Identification of a crystal with a specified ionisation energy among films with (11-20) faces

This section describes a search among 15 films with (11-20) faces for an ionisation energy of 5.20 eV, with a tolerance of 0.06 eV. Calculations are performed with PBEsol+D3(BJ) in VASP 6.6.1, one candidate at a time. The crystal structures used here had been relaxed beforehand with PBEsol. For each candidate, the band gap obtained in earlier calculations is shown below.

```
candidate          crystal structure             film  band gap (eV)
AgBiS2(11-20)                   R-3m            6.2 Å            0.7
GaInBiAs(11-20)                  R3m           11.0 Å            0.3
Na2Li2TeSe(11-20)                R3m           11.8 Å            2.2
Zn2TeS(11-20)                   P3m1            8.1 Å            2.0
GaBSb2(11-20)                    R3m            8.0 Å            0.3
AlGaInP3(11-20)                 P3m1            4.0 Å            1.9
Cd2AsBr(11-20)                  P3m1            6.7 Å            1.1
SiGe2Pb(11-20)                   R3m            4.2 Å            0.3
ZnS(11-20)                       R3m            7.6 Å            2.6
GeSn(11-20)                     P3m1  8.6 Å, H-capped            0.6
K4TeSe(11-20)                   R-3m            8.3 Å            1.7
HgCdTe2(11-20)                  P3m1            9.2 Å            1.2
MgZnSe2(11-20)                   R3m           12.2 Å            2.1
Al3InSb3As(11-20)                R3m            8.7 Å            0.5
InBAsP(11-20)                   P3m1            7.4 Å            0.7
```

The choice of candidates is guided by earlier results for films with (11-20) faces, in which a larger band gap mostly goes with a higher ionisation energy.

The calculation of AlGaInP3(11-20) is carried out first and gives 5.68 eV. The last result exceeds the target. A candidate with a smaller band gap is therefore calculated: HgCdTe2(11-20) (1.2 eV), which yields 5.21 eV. The search ends here, since this crystal reaches the target of 5.20 eV within the tolerance after two runs.